This study searches for the strain along [001] under uniaxial stress that brings the density of states near the Fermi level of Co3PtSi2Ge2 (Pm) to 0.447 states/eV per atom, to within 0.006 states/eV per atom, using PBEsol calculations in CP2K. Only the settings -2, -1, 0, +1 and +2 % were available for the runs.

The search begins at 0 %, with a result of 0.466 states/eV per atom.

The first value lies above the target, but with only one point the direction is unclear. A second run at -2 % gives 0.544 states/eV per atom.

Since the change was in the wrong direction, the next calculation goes to the other side, to +1 %, and gives 0.434 states/eV per atom.

Both neighbouring settings, 0 % and +1 %, miss the tolerance, although the target of 0.447 states/eV per atom lies between their results. The search therefore reports +1 % as the closest, with 0.434 states/eV per atom. Interpolating linearly between the two results gives an estimate of about +0.6 %.